The aim is to find which of 9 crystals of two elements has an effective hole mass of 0.313 mₑ, within 0.040 mₑ. The effective hole mass is calculated for one candidate at a time with PBE+D3(BJ) in the unnamed code. Earlier calculations give the following values of minimum direct gap for the candidates.

| candidate | structure | minimum direct gap (eV) |
|---|---|---|
| GaS | R-3m | 1.49 |
| V2O5 | P2_1/m | 1.78 |
| WS2 | P6_3/mmc | 1.83 |
| HfS2 | CdI2 type | 1.79 |
| WSe2 | P6_3/mmc | 1.57 |
| InS | C2/m | 1.41 |
| GaS | P6_3/mmc | 1.65 |
| WS2 | R3m | 1.92 |
| MgCl2 | R-3m | 5.56 |

Earlier results for crystals of two elements show that a larger minimum direct gap mostly goes with a larger effective hole mass. This tendency guided the choice of candidates.

The first candidate is GaS (P6_3/mmc), with a calculated effective hole mass of 0.408 mₑ. Since the result is too high, GaS (R-3m) is chosen next for its smaller minimum direct gap of 1.49 eV. Its calculated value is 0.390 mₑ. The value exceeds the target. The next candidate therefore has a smaller minimum direct gap: InS, at 1.41 eV, which gives 0.316 mₑ. This crystal is therefore the one sought.